At which biaxial strain in the (100) plane does the mean nearest-neighbour distance of Al3Ni2Cu (Pm) reach 2.4685 Å, within 0.0010 Å? We answer this with MACE-MPA-0 calculations in MACE 0.3.16. Only the settings -0.75, 0, +0.75 and +1.5 % are admissible for the calculations.

Starting from 0 %, the calculation gives 2.4754 Å. The value obtained so far is too high. It is known that stretching a crystal usually moves its atoms apart, so the search moves to −0.75 % and obtains 2.4680 Å. No further adjustment is required, as this result meets the tolerance.